### Selection by density among crystals that contain silicon

Among 14 crystals that contain silicon, one with a density of 9.672 g/cm³, within 0.200 g/cm³, is sought. The density is calculated for one candidate at a time at the MACE-MPA-0 level with MACE 0.3.16.

The following table gives the mean atomic mass of each candidate, which is known in advance.

```
candidate         structure  mean atomic mass (u)
ZrHfSiGeO8            I-4m2                    42
ZrTaSi2              P4/mmm                    82
ZrHfSiGeO8               Cm                    42
Na2AlGaSi4O12            C2                    22
TiPtRu3Si5             P4mm                    69
Si2Ge2PbC              Imm2                    70
Si2SnS3O3                P1                    35
Ba3Al2Si2              Immm                    75
Y4Al2Si4SnPb            P-1                    71
FeCo3Si4                 R3                    43
Hf2SiPb              Pmn2_1                   148
MgSiAs2               I-42d                    51
NiIr4Si10              I4/m                    74
PtSiGe         half-Heusler                    99
```

In previous results for crystals that contain silicon, the mean atomic mass and the density tend to rise together, so a higher mean atomic mass is taken to indicate a higher density when candidates are selected. The first candidate, ZrHfSiGeO8 (Cm), yields a density of 5.698 g/cm³. The value falls short of the target, so a candidate with a higher mean atomic mass is chosen. For PtSiGe (99 u), 9.571 g/cm³ is obtained. This result is within the tolerance, so this crystal was identified as the one sought.